## Finding the biaxial strain in the (001) plane that sets the density of GaW4S8 (F-43m)

For GaW4S8 (F-43m), the biaxial strain in the (001) plane is varied until the density lies within 0.009 g/cm³ of 7.411 g/cm³. The density at each setting is calculated with PBE in GPAW. Runs are available only at -0.75, 0, +0.75 and +1.5 %.

At 0 %, the starting point, the result is 7.468 g/cm³.

Because stretching a crystal usually lowers its density, a value that is too high calls for a move toward +1.5 %. That run gives 7.357 g/cm³.

The last two results, joined by a straight line, point to about +0.77 %. We run the nearest available setting, +0.75 %, and obtain 7.410 g/cm³.

The result matches the target of 7.411 g/cm³ within the tolerance, so the search stops after three runs.